At which share of Sn replaced by Ge does the lattice parameter a of Sn3N4 (I-43d) come to 7.4275 Å, within 0.0300 Å? Runs with PBEsol in Quantum ESPRESSO 7.5 were made to find out. Runs were possible only at the following settings: 0, 66.7, 83.3 and 100 %.

The run at 100 % came first and gave 6.8124 Å. With the first run already at the end of the available settings and its result too low, only one side was left to search. The run at 66.7 % followed and gave 7.0260 Å.

From the last two runs, a linear estimate pointed to about 4 %. At 0 %, the nearest setting available, the result was 7.4263 Å. This was within the tolerance, and the search ended after three runs.